# Crystals that contain hafnium: selection by density of states near the Fermi level

The aim is to find, among 9 crystals that contain hafnium, one with a density of states near the Fermi level of 0.64 states/eV per atom to within 0.03 states/eV per atom. Candidates are calculated one after another using AM05 in Quantum ESPRESSO. Structural relaxation preceded the calculations and was carried out with PBEsol.

Listed below is the mean atomic mass of each candidate, known before the search.

| candidate | mean atomic mass (u) |
|---|---|
| HfS (WC type) | 105.28 |
| Hf2N (rutile) | 123.66 |
| HfCrSb2 (P-3m1) | 118.50 |
| HfTiCN (P4/mmm) | 63.09 |
| HfCd2 (cubic Laves) | 134.44 |
| HfMoN2 (P-6m2) | 75.61 |
| Hf2RuC (P6_3/mmc) | 117.52 |
| HfTaNb2N4 (R-3m) | 75.16 |
| HfZn2 (cubic Laves) | 103.08 |

Earlier results for crystals that contain hafnium show that those with a higher mean atomic mass mostly have a higher density of states near the Fermi level, and this guides the choice.

Calculation begins with HfCd2, which gives 1.22 states/eV per atom. This is too high, so a crystal with a lower mean atomic mass comes next: HfS, whose mean atomic mass is 105.28 u. It gives 0.07 states/eV per atom. From a straight line through the two latest points, a mean atomic mass of about 119.73 u is expected to meet the target. Next comes HfCrSb2, whose mean atomic mass of 118.50 u is the closest available, with a result of 0.63 states/eV per atom. With this value inside the tolerance, the search is complete after three runs.